**Finding a crystal with a target maximum zone-centre phonon frequency without LO shift among crystals that contain silver**

Which of 12 crystals that contain silver has a maximum zone-centre phonon frequency without LO shift of 262.61 cm⁻¹, within 20.00 cm⁻¹? We answer this by calculating the maximum zone-centre phonon frequency without LO shift with MACE-MPA-0 in MACE 0.3.16, one candidate after the other.

For each candidate, the volume per atom is already available from earlier calculations. The values are as follows.

<table>
<tr><th>candidate</th><th>structure</th><th>volume per atom (Å³)</th></tr>
<tr><td>AgW</td><td>CsCl type</td><td>16.7</td></tr>
<tr><td>ScAgO3</td><td>P6_3cm</td><td>12.7</td></tr>
<tr><td>CaAg4Bi2</td><td>R-3m</td><td>23.8</td></tr>
<tr><td>Mn2AlAgO6</td><td>P4/mmm</td><td>10.6</td></tr>
<tr><td>In5Cu6Ag</td><td>P3m1</td><td>18.5</td></tr>
<tr><td>Al5NiCu2Ag2</td><td>Cm</td><td>15.2</td></tr>
<tr><td>Al5Ag</td><td>C2/m</td><td>16.6</td></tr>
<tr><td>Ag4Au</td><td>Ccce</td><td>20.4</td></tr>
<tr><td>AlGaAg2O4</td><td>P-6m2</td><td>12.0</td></tr>
<tr><td>AgSbS2</td><td>R3m</td><td>26.6</td></tr>
<tr><td>In4Ag</td><td>Ccce</td><td>25.9</td></tr>
<tr><td>Al8CuAg3</td><td>C222</td><td>17.2</td></tr>
</table>

Earlier results for crystals that contain silver show that those with a larger volume per atom mostly have a lower maximum zone-centre phonon frequency without LO shift. This guides which candidate to try next.

1. The first candidate is CaAg4Bi2, and its maximum zone-centre phonon frequency without LO shift comes out as 136.42 cm⁻¹.
2. The result is below the target. We move to a crystal with a smaller volume per atom, In5Cu6Ag at 18.5 Å³, and obtain 203.01 cm⁻¹.
3. Drawing a straight line through the last two results, we expect the target near a volume per atom of 13.8 Å³. The closest remaining candidate is ScAgO3 at 12.7 Å³, which gives 581.60 cm⁻¹.
4. Fitting a straight line to the last two results places the target at a volume per atom of about 17.6 Å³. Al8CuAg3, at 17.2 Å³, is the closest of those left, and its result is 277.28 cm⁻¹.

This crystal therefore meets the target of 262.61 cm⁻¹, and the search is complete after four runs.